**Tuning the volume per atom of Mg2Zn3Cd3O8 (P3m1) by strain along [0001] under uniaxial stress**

Using MACE 0.3.16 with MACE-MPA-0, we change the strain along [0001] under uniaxial stress for Mg2Zn3Cd3O8 (P3m1) until its volume per atom lies within 0.009 Å³ of 14.021 Å³. No setting other than -2.4, -1.2, 0, +1.2 and +2.4 % can be run.

Starting point: −2.4 %, giving 13.893 Å³. The value so far is too low. Since stretching a crystal usually gives it more volume, the next setting is 0 %, which gives 13.978 Å³.

A linear estimate based on the last two runs gives about +1.2 %. The closest setting available is +1.2 %, with 14.022 Å³. The result is close enough to 14.021 Å³, and the search ends here.